## Volume per atom of YSc6InN8 (C2/m) as a function of strain along [001] under uniaxial stress

The question is this. At what strain along [001] under uniaxial stress does the volume per atom of YSc6InN8 (C2/m) reach 12.26 Å³, within 0.01 Å³? We answer it with PBE calculations in VASP. The available settings are 0, +0.8, +1.6 and +2.4 %. No others can be run.

To begin, we take 0 %. This yields 12.16 Å³. The result so far is too low. Physics gives a guide here: stretching a crystal usually gives it more volume. Following it, we choose +0.8 % and obtain 12.20 Å³.

That step went the right way but not far enough. We go further, to +2.4 %. This gives 12.30 Å³. From the last two runs, a linear estimate gives roughly +1.76 %. The closest setting we can use is +1.6 %. There the value is 12.25 Å³. That lies within the tolerance. The search is complete after four runs.